Which pressure gives Al2PBr (R-3m) a lattice parameter a of 3.7419 Å, within 0.0020 Å? We answer this with PBE calculations in GPAW 26.7.0. We treat the settings as a discrete list: 0, 0.5, 1, 1.5 and 2 GPa. A run at any value outside this list is not possible.

A first calculation at 0.5 GPa gives 3.7762 Å.

The last value is too high, and pressure usually shortens the lattice parameters. So we step to 1.5 GPa, where the calculation returns 3.7523 Å.

If we draw a straight line through the last two results, it hits the target near 1.94 GPa. At 2 GPa, the nearest setting, we obtain 3.7411 Å.

The result matches 3.7419 Å within the tolerance, which ends the search.